This search asks which biaxial strain in the (110) plane gives Sr2HfTiO6 (I4/m) a mean nearest-neighbour distance of 2.113 Å, within 0.001 Å. The calculations are done with PBEsol in VASP. Runs can be done at 0, +1, +2 and +3 %, but not at any setting in between or beyond.

The first run, at 0 %, gives 2.098 Å. Physics helps here: stretching a crystal usually moves its atoms apart. As the current value is too low, we move to +2 %. The result is 2.113 Å. This result is close enough, so no further runs are needed.